The density of CuH2SO5 (P-1) should come to 3.37 g/cm³, within 0.01 g/cm³. Calculations in VASP 6.6.1 with PBEsol show at which biaxial strain in the (100) plane this happens. Runs are possible only at -0.8, 0, +0.8 and +1.6 %.

The first try uses 0 % and yields 3.33 g/cm³.
The current result is too low. It is known that stretching a crystal usually lowers its density. This points to -0.8 %, which gives 3.37 g/cm³.
The result is close enough to the target of 3.37 g/cm³. The search stops here.